# Identification of a crystal with a given volume per atom among crystals that contain germanium

The search concerned 13 crystals that contain germanium. A volume per atom of 18.810 Å³, with a tolerance of 0.400 Å³, was to be found, and the candidates were calculated one at a time at the MACE-MPA-0 level with MACE 0.3.16.

The mean atomic mass, already known for each candidate, is listed in the following table.

| candidate | structure | mean atomic mass (u) |
|---|---|---|
| MgGeBi2 | I-42d | 128.72 |
| HfGe2SnO8 | C222 | 47.54 |
| Ge3SnS4 | Cmmm | 58.10 |
| YTaSiGe | Pc | 92.64 |
| Zr2SiGeO8 | Pm | 34.26 |
| Cu2GeSnO4 | P-3m1 | 47.80 |
| ZrGeO4 | C2/m | 37.98 |
| Pd3PtSi2Ge2 | Amm2 | 89.47 |
| Fe6Ge2B | P-62m | 54.57 |
| Co5Ni2Si2Ge2 | P3m1 | 55.77 |
| LaCrGe3 | P6_3/mmc | 81.76 |
| BaGe2PbO6 | Fm-3m | 58.58 |
| NbFe6Ge6 | P6/mmm | 66.44 |

The selection is guided by earlier results for crystals that contain germanium, in which a higher mean atomic mass mostly went with a larger volume per atom. Cu2GeSnO4 was calculated first, yielding a volume per atom of 13.741 Å³. The value falls short of the target. Accordingly, BaGe2PbO6, whose mean atomic mass is higher at 58.58 u, was calculated next and yielded 12.317 Å³. Contrary to the rule of thumb, the result for BaGe2PbO6 departed from the target. The mean atomic mass alone is thus insufficient as a guide, and the search was continued. A result below the target was obtained, so LaCrGe3 was selected, having a higher mean atomic mass of 81.76 u. The calculation gave 19.159 Å³. The target of 18.810 Å³ is thus met within the tolerance, and the search is concluded after three runs.